# Finding the biaxial strain in the (001) plane that gives Ge4TeSeS2 (Pm) a chosen density

The aim here is to find the biaxial strain in the (001) plane at which Ge4TeSeS2 (Pm) has a density of 4.87 g/cm³, within 0.01 g/cm³. The density was calculated with rev-vdW-DF2 in VASP 6.6.1. Only the settings -1, 0, +1 and +2 % are accessible in these calculations.

We started at +2 %, which gives 4.81 g/cm³. Our value is too low. We know that stretching a crystal usually lowers its density, so the next setting to try is +1 %, and it yields 4.87 g/cm³. The result falls within the tolerance, which completes the search after two runs.